Below, the biaxial strain in the (0001) plane is varied for WMoSe2S2 (P-6m2) until its density lies within 0.03 g/cm³ of 8.10 g/cm³. The calculations were done in UPET with PET-OMAD-S+D3(BJ). Results can be looked up for the settings -4.5, -3, -1.5 and 0 %, but not for any intermediate setting.

The search begins with a run at 0 %. The result is 7.91 g/cm³. We know that stretching a crystal usually lowers its density. With the value too low, the next run uses -3 % and gives 8.29 g/cm³.

A linear estimate from the last two runs puts the target near -1.5 %. We use the closest available setting, -1.5 %, and get 8.10 g/cm³. The result lies within the tolerance, and no further runs are needed.